Among 9 crystals that contain arsenic, we look for one with an elastic constant C11 of 184 GPa, within 5 GPa, calculating the elastic constant C11 with PET-OMAD-S in UPET 0.3.1 for one candidate at a time.

The following table collects the mean nearest-neighbour distance for each candidate, as obtained in earlier calculations.

| candidate | mean nearest-neighbour distance (Å) |
|---|---|
| Ga6AsPN4 (P3m1) | 2.0316 |
| InAs (rock salt) | 2.8280 |
| BaMg2AsP (P4mm) | 2.6755 |
| Bi4Sb3As (R3m) | 2.9087 |
| Al4AsP3 (I-42m) | 2.3789 |
| B4AsPN2 (P-42m) | 1.7526 |
| AlBiAsP (P3m1) | 2.5070 |
| CaHgAs (P-62m) | 2.9053 |
| Ga4In3Sb2As5 (R3m) | 2.5483 |

Earlier results for crystals that contain arsenic show that those with a larger mean nearest-neighbour distance mostly have a lower elastic constant C11, and we use this to guide the choice among them.

First in line is Al4AsP3. Its elastic constant C11 is 115 GPa. This is too low, so we turn to a crystal with a smaller mean nearest-neighbour distance: Ga6AsPN4, whose mean nearest-neighbour distance is 2.0316 Å. It gives 187 GPa. The result falls within the tolerance, so this is the crystal the search was after.